**Solving for biaxial strain in the (001) plane: the mean nearest-neighbour distance of BaAsF (Cmcm)**

At which biaxial strain in the (001) plane does the mean nearest-neighbour distance of BaAsF (Cmcm) reach 2.565 Å, within 0.002 Å? HSE06 calculations in the unnamed plane-wave code answer this. The set of possible settings consists of -2, -1, 0, +1 and +2 % and nothing in between.

The search begins at +1 %, which gives 2.602 Å. The current result is too high. We use the fact that stretching a crystal usually moves its atoms apart and choose -1 % as the next setting. This run gives 2.577 Å. The linear estimate from the last two runs points to about -2.0 %. We run at -2 %, the closest available setting, and obtain 2.566 Å. The result meets the target 2.565 Å within the tolerance, and we stop here after three runs.